At what biaxial strain in the (10-10) plane does the strain normal to the plane of Li2NbBiO6 (R3) come to 0.7 %, within 0.1 %? This is settled by calculations with MACE 0.3.16 using MACE-MPA-0+D3(BJ). It should be kept in mind that the available settings are limited to -2, -1, +1 and +2 %.

The search begins at -2 %, where the result is 1.5 %. The result so far was too high, and since a crystal that is stretched in a plane usually gets thinner across it, the next run used +1 %, which gave -0.7 %.

A straight line through the last two runs reaches the target at about -0.9 %, and the nearest available setting, -1 %, gives 0.7 %. This value is within the tolerance of the target, so no further runs were needed, and the search was complete after three runs.